Finding the pressure that gives Ga3AlAs4 (Amm2) a chosen lattice parameter c

My aim was to find the pressure for which the lattice parameter c of Ga3AlAs4 (Amm2) comes to 11.307 Å with an accuracy of 0.020 Å. I did this with GFN1-xTB in tblite. I could only run the calculations at 0, 2, 4, 6 and 8 GPa.

For a starting point I chose 0 GPa. This gave 11.421 Å.

The value so far was too high. Since pressure usually shortens the lattice parameters, I moved to 2 GPa, which gave 11.301 Å. Since this lies within the tolerance, I took it as the final result and stopped.